This entry tracks a search for the strain along [110] under uniaxial stress that brings the transverse strain of Si (diamond) to 0.46 %, within 0.05 %, using PET-OMAD-S calculations in UPET 0.3.1. Calculations are available only at the following settings: -2, -1, +1 and +2 %.

A first calculation at +2 % yields -0.55 %. The value so far is too low. Since a crystal that is stretched in one direction usually shrinks across it, the next setting to try is +1 %, which gives -0.27 %.

A straight-line estimate through the last two runs lands at about -1.6 %. Since -2 % is the nearest available setting, that was run next, giving 0.47 %. The search is finished: the result lies within the tolerance, reached in three runs.